Finding the biaxial strain in the (001) plane that gives ZrHfO4 (P-4m2) the right maximum zone-centre phonon frequency without LO shift

Calculations with PBEsol in VASP are used to track down the biaxial strain in the (001) plane at which the maximum zone-centre phonon frequency without LO shift of ZrHfO4 (P-4m2) comes to 716 cm⁻¹, allowing a margin of 3 cm⁻¹. Because runs can only be performed at -3, -2, -1 and 0 %, the question comes down to choosing among these settings.

The first run, at 0 %, gives 656 cm⁻¹.

The search began at the edge of the range, where the result turned out too low. That narrowed the options to settings on one side only, and the following run, with -2 %, gives 698 cm⁻¹.

Fitting a straight line to the last two points puts the target near -2.9 %. At -3 %, the nearest setting available, the result is 718 cm⁻¹.

With that, the target of 716 cm⁻¹ is met within the tolerance, and three runs turned out to be enough.

Here is the full set of runs, in the order in which they were performed.

\begin{tabular}{lr}
\hline
strain (\%) & max. phonon at Γ, no LO shift (cm⁻¹) \\
\hline
0 & 656 \\
-2 & 698 \\
-3 & 718 \\
\hline
\end{tabular}